# A target effective electron mass among crystals of space group Pm

The question is which of 12 crystals of space group Pm has an effective electron mass of 1.00 mₑ, within 0.04 mₑ. The effective electron mass is calculated one candidate at a time with r2SCAN in VASP 6.6.1. For each candidate, the band gap is already available from earlier calculations. These values are collected in the following table.

\begin{tabular}{lr}
\hline
candidate & band gap (eV) \\
\hline
Mg3ZnCd2O6 & 1.4 \\
MgCd3S4 & 2.1 \\
Zr2As3S12N & 1.1 \\
LaIn4Bi3O12 & 3.3 \\
ZrSiGe2O8 & 2.1 \\
AlGa2SbAs2 & 0.6 \\
Cd10Te8SeS & 0.8 \\
NaLiSc2Hf4O12 & 4.6 \\
HfZnAl2N4 & 2.9 \\
MgZn3Se3S & 2.2 \\
La2Sc2N3F3 & 1.8 \\
MgZn6CdO8 & 1.2 \\
\hline
\end{tabular}

Among crystals of space group Pm, a larger band gap mostly goes with a larger effective electron mass. The search uses this rule to choose the next candidate.

First, HfZnAl2N4 is calculated. The result is 0.33 mₑ. This is too low. A crystal with a larger band gap is next: NaLiSc2Hf4O12, with 4.6 eV. It gives 1.73 mₑ. From a linear estimate through the last two points, the target lies at a band gap of about 3.7 eV. LaIn4Bi3O12, at 3.3 eV, comes closest and returns 0.99 mₑ. The tolerance is met by this crystal. The search took three runs in total.